Search over pressure for the lattice parameter a of SrZrAl2O6 (P4/mmm)

At which pressure does the lattice parameter a of SrZrAl2O6 (P4/mmm) reach 3.6619 Å, within 0.0020 Å? Calculations with r2SCAN in VASP answer this. The available settings are limited to 0, 2, 4, 6 and 8 GPa.

At 0 GPa, the first result is 3.6841 Å.

So far the value was too high. The next setting, 4 GPa, lies on the side indicated by the fact that pressure usually shortens the lattice parameters. Its result was 3.6627 Å. The target of 3.6619 Å is met within the tolerance, and the search is complete.